### MgZrAl2O6 (R32): finding the pressure that gives a chosen mean nearest-neighbour distance

For MgZrAl2O6 (R32), the mean nearest-neighbour distance depends on the pressure. Runs with rigid-ion Morse in LAMMPS 22 Jul 2025 are used to find where it equals 1.901 Å, within 0.001 Å. Calculations can be run only at the settings 0, 1.5, 3, 4.5 and 6 GPa.

The search starts at 1.5 GPa, where the value is 1.913 Å. The value so far is too high. It is known that pressure usually brings the atoms closer together. The next setting is therefore 3 GPa, on the side this points to. It gives 1.909 Å. The last two runs define a straight line. It meets the target at roughly 6.0 GPa, so the next run is at 6 GPa. The value is 1.901 Å. This lies within the tolerance. The search ends here.

The runs discussed so far are summarised in the table below, in the sequence in which they were performed.

\begin{tabular}{lr}
\hline
pressure (GPa) & mean nearest-neighbour distance (Å) \\
\hline
1.5 & 1.913 \\
3 & 1.909 \\
6 & 1.901 \\
\hline
\end{tabular}